The question is at what pressure the lattice parameter a of CuBSe2 (I-42d) equals 5.160 Å, give or take 0.008 Å. Each run is an HSE06 calculation in VASP 6.6.1. The available settings are 0, 3, 6 and 12 GPa, and no others.

Run one is at 0 GPa and yields 5.322 Å. So far the result is too high. We know that pressure usually shortens the lattice parameters. That points to 3 GPa, which gives 5.271 Å. A straight line through the last two runs reaches the target at about 9.5 GPa. The nearest available setting is 12 GPa, which gives 5.155 Å. With 5.155 Å at 12 GPa, the target is met after three runs.